The question here is what biaxial strain in the (001) plane brings the mean nearest-neighbour distance of SrI2 (fluorite) to 3.46 Å, within 0.01 Å. Runs with r2SCAN in VASP 6.6.1 are used to find it. The settings covered by the runs are -1.5, 0, +1.5 and +3 %. No other settings can be checked with this data.

The first setting tried is +1.5 %, and the result is 3.51 Å. So far the value is too high. It is known that stretching a crystal usually moves its atoms apart. This points to -1.5 % as the next setting, and the run there gives 3.46 Å. This meets the target of 3.46 Å within the tolerance. The search took two runs in total.